For AlBN2 (P3m1), the pressure is adjusted until the minimum direct gap comes to 5.15 eV, within 0.02 eV. The minimum direct gap is calculated with PBE in FLEUR. The structures used here come from an earlier relaxation with PBEsol. Runs are available only at 0, 4, 8 and 16 GPa.

Starting at 16 GPa, the calculation gives 5.46 eV. The starting setting was the most extreme one available. Its value exceeded the target. Settings on the far side do not exist, so the search moved the other way. With 8 GPa, the value is 5.28 eV.

The last two runs, joined by a straight line, point to about 2.2 GPa. The next run is at 4 GPa, the nearest setting. It gives 5.16 eV. The search finished after three runs. The last result is within the tolerance.